Search over thickness of a film with (100) faces for AlIn2As3 (I-4m2). Target ionisation energy: 5.348 eV within 0.005 eV. Each run is an HSE06@PBE calculation in GPAW. The input structures had been relaxed with r2SCAN first. Calculations can be done for 4.2, 6.3, 8.4 and 10.5 Å and for no other settings.

At 4.2 Å, the first calculation gives 5.555 eV. Run one was at an extreme setting. The value was above the target. Only one direction is left to search. 6.3 Å was tried next. Result: 5.359 eV. The last step went the right way but not far enough. The next run is at 8.4 Å. It gives 5.347 eV. Target met: 8.4 Å gives 5.347 eV. Runs made: three runs.